Which of the crystals that contain lithium has the volume per atom we want

We search 12 crystals that contain lithium for a volume per atom of 7.767 Å³, within 0.800 Å³, calculating one candidate at a time with PET-OMat-S+D3(BJ) in UPET. Here is the mean atomic mass for all the candidates, known before we begin:

```
candidate	structure	mean atomic mass (u)
LiGdSe2	R-3m	80.53
LiCO2	P2_1/c	12.74
LiBS2	I-42d	20.47
Li2MnF6	P4_2/mnm	20.31
Li7SbO6	R3	19.02
LiScTeSe	R3m	64.62
Li3Sb	P6_3/mmc	35.65
LiSbS2	R-3m	48.21
LiO	P6_3/mmc	11.47
Li7VO6	R3	13.97
LiICl2	R-3m	51.19
LiMgN	P4_2/mmc	15.08
```

For crystals that contain lithium, earlier results tell us something useful: when the mean atomic mass is higher, the volume per atom is mostly larger too. So we let the mean atomic mass steer the search.

1. Our first calculation, for LiScTeSe, gives a volume per atom of 27.526 Å³.
2. That is too high, so we pick a crystal with a lower mean atomic mass: LiCO2, at 12.74 u, which gives 9.331 Å³.
3. Too high. We move to a lower mean atomic mass and take LiO, whose mean atomic mass is 11.47 u. It gives 7.828 Å³.

So this is the crystal we are looking for, and we stop after three runs.